Aim of this experiment: find the share of Se replaced by S that brings the density of Zn2AlAgSe4 (I-42m) to 5.14 g/cm³ (tolerance 0.06 g/cm³). Method: PET-MAD-S 1.6, as implemented in UPET. For this question, only the settings 0, 25, 50, 75 and 100 % are open to us in the runs.

At 100 %, the first calculation gives 4.01 g/cm³. The first run used a setting at one end of the available range, and its result came out too low. Only settings on one side are left to try, so the next run uses 75 %. It gives 4.32 g/cm³. Drawing a straight line through the last two results, we expect the target near 9 %. The closest setting we can use is 0 %. It gives 5.11 g/cm³. This lies within the tolerance around the target of 5.14 g/cm³, so the search ends after three runs.